For CoB (Cmcm), the strain along [100] under uniaxial stress giving a volume per atom of 7.807 Å³, within 0.005 Å³, is located through PBE calculations in the unnamed code. The available settings are limited to -1.2, 0, +1.2 and +2.4 %. No other values can be run.

Run 1 is at -1.2 %: 7.772 Å³. The value is too low. Since stretching a crystal usually gives it more volume, the next run uses +1.2 %, which gives 7.841 Å³. From a straight line through the last two points, the target lies near 0.0 %. At 0 %, the nearest setting, the result is 7.805 Å³. The target is met within the tolerance, which ends the search.